## Which of the crystals of three elements meets a formation energy target

One candidate at a time, the formation energy is calculated with SevenNet-0 in SevenNet 0.13.0 until one of 14 crystals of three elements gives -0.3698 eV/atom within 0.0600 eV/atom. Known mean nearest-neighbour distance per candidate, taken from previous calculations:

```json
[
  {"candidate": "Zr5C2N3", "structure": "C2/m", "mean nearest-neighbour distance (Å)": 2.3153},
  {"candidate": "NaCuHg", "structure": "P-6m2", "mean nearest-neighbour distance (Å)": 2.8724},
  {"candidate": "Zr6Ga2Co", "structure": "P-62m", "mean nearest-neighbour distance (Å)": 2.7695},
  {"candidate": "LaNbGe3", "structure": "P6_3/mmc", "mean nearest-neighbour distance (Å)": 2.6988},
  {"candidate": "Ir3RuO8", "structure": "R-3", "mean nearest-neighbour distance (Å)": 2.0131},
  {"candidate": "LaRu2Si2", "structure": "I4/mmm", "mean nearest-neighbour distance (Å)": 2.5714},
  {"candidate": "Cu2PbO2", "structure": "C2/c", "mean nearest-neighbour distance (Å)": 1.9505},
  {"candidate": "NaScF4", "structure": "R-3m", "mean nearest-neighbour distance (Å)": 2.1533},
  {"candidate": "ZrTa2N3", "structure": "I4/mmm", "mean nearest-neighbour distance (Å)": 2.1919},
  {"candidate": "Hf3Ge3N8", "structure": "R3", "mean nearest-neighbour distance (Å)": 1.9077},
  {"candidate": "Ni2Cu3Ir", "structure": "P3m1", "mean nearest-neighbour distance (Å)": 2.5118},
  {"candidate": "Nb6PdPt", "structure": "P4/mmm", "mean nearest-neighbour distance (Å)": 2.8336},
  {"candidate": "FeCoNi2", "structure": "Pmmm", "mean nearest-neighbour distance (Å)": 2.4535},
  {"candidate": "ZrHfAl6", "structure": "Cmcm", "mean nearest-neighbour distance (Å)": 2.8286}
]
```

Earlier results for crystals of three elements show that a larger mean nearest-neighbour distance mostly goes with a higher formation energy. This guides the choice of the next candidate.

First candidate: Hf3Ge3N8, with a formation energy of -0.7268 eV/atom. Being below the target, this result points to a crystal with a larger mean nearest-neighbour distance. Ir3RuO8, whose mean nearest-neighbour distance is 2.0131 Å, gives -0.7801 eV/atom. Ir3RuO8 does not follow the rule of thumb: its result is further from the target. Other factors besides the mean nearest-neighbour distance play a part. A larger mean nearest-neighbour distance should raise the result. Candidate NaScF4 (2.1533 Å) gives -3.5084 eV/atom. The value for NaScF4 went the wrong way. The mean nearest-neighbour distance is evidently not the only factor. Since the value is below the target, NaCuHg follows, with its larger mean nearest-neighbour distance of 2.8724 Å. It gives 0.0563 eV/atom. Straight-line estimate: mean nearest-neighbour distance 2.7864 Å. Next: Zr6Ga2Co, at 2.7695 Å. Result -0.4090 eV/atom. This crystal meets the target within tolerance, found after five runs. End of search.